**Screening crystals that contain aluminium for a target value of formation energy**

The question here is which of 13 crystals that contain aluminium has a formation energy of −3.34 eV/atom, within 0.10 eV/atom. The formation energy is calculated with r2SCAN+D3(BJ) in the unnamed plane-wave code, for one candidate at a time.

For each of the candidates, the volume per atom has been determined in previous calculations. The values are as follows.

| candidate | volume per atom (Å³) |
|---|---|
| NbAlO4 (Pbcn) | 9.962 |
| AlBPN (P-6m2) | 15.606 |
| AlBSbN (P-6m2) | 19.890 |
| Al2O3 (R-3c) | 8.425 |
| AlGaIn4P6 (Cm) | 23.537 |
| YAl4N5 (C2/m) | 9.681 |
| Al4TeSeC2 (R3m) | 17.732 |
| Al4GeSb2Te (I-42m) | 27.720 |
| Al3Ga2InN6 (P31m) | 11.409 |
| Al2GaAg3O6 (C2/m) | 11.194 |
| Al2In2BiAs3 (Amm2) | 27.305 |
| HfAl2 (P6_3/mmc) | 16.839 |
| Al2Se5 (C2/m) | 24.907 |

Earlier results for crystals that contain aluminium show that those with a larger volume per atom mostly have a higher formation energy as well, and this guides the choice among the candidates.

Taking Al2In2BiAs3 as the first candidate, we obtain a formation energy of −0.31 eV/atom. Being too high, this points towards a smaller volume per atom. The candidate YAl4N5, with a volume per atom of 9.681 Å³, gives −1.44 eV/atom. As the last result is too high, we move to Al2O3, whose volume per atom is smaller at 8.425 Å³, and obtain −3.36 eV/atom. With this value inside the tolerance, the crystal in question has been found.